Target Young's modulus of BAs (zinc blende): search over biaxial strain in the (111) plane

At which biaxial strain in the (111) plane does the Young's modulus of BAs (zinc blende) reach 304.1 GPa, within 2.0 GPa? Calculations with PBEsol in Quantum ESPRESSO 7.5 answer this. The settings open to calculation are -1.6, -0.8, 0, +0.8 and +1.6 %, and no others.

First run at +0.8 %: 287.7 GPa.

Too low. With one run the direction is unknown, so a second run is made at -0.8 %: 305.2 GPa. This meets the target within the tolerance. The search ends after two runs.